## Screening crystals of space group Pm-3m by elastic constant C44

This search goes through 13 crystals of space group Pm-3m looking for an elastic constant C44 of 129.67 GPa within 5.00 GPa. The elastic constant C44 of each candidate comes from a separate PBEsol calculation in the unnamed code. Here is the mean nearest-neighbour distance for each candidate, as found in earlier calculations.

```
candidate  mean nearest-neighbour distance (Å)
Sr3NiO4                                   2.47
HfIn3N4                                   2.33
Ti3NbN4                                   2.13
LaB6                                      1.85
ZrV3N4                                    2.11
Y3InO                                     2.56
Zr3HfN4                                   2.27
La3InO                                    2.71
ZrV3C4                                    2.14
La3SnO                                    2.70
Y3AlO                                     2.53
HfNb3CN3                                  2.21
Sc3InO                                    2.38
```

For crystals of space group Pm-3m, earlier calculations suggest that as mean nearest-neighbour distance rises, elastic constant C44 tends to fall. The choice of the next candidate follows this trend. Our first calculation is for Sr3NiO4, with a result of 48.23 GPa. Since we fell short, the next choice is Ti3NbN4, with a smaller mean nearest-neighbour distance of 2.13 Å. Its result is 156.47 GPa. Going by a straight line through the last two points, the target should sit at a mean nearest-neighbour distance of about 2.21 Å. The best match still available is HfNb3CN3, with 2.21 Å. Its result is 126.27 GPa. Since the value is within the tolerance, this is the crystal the search was meant to find.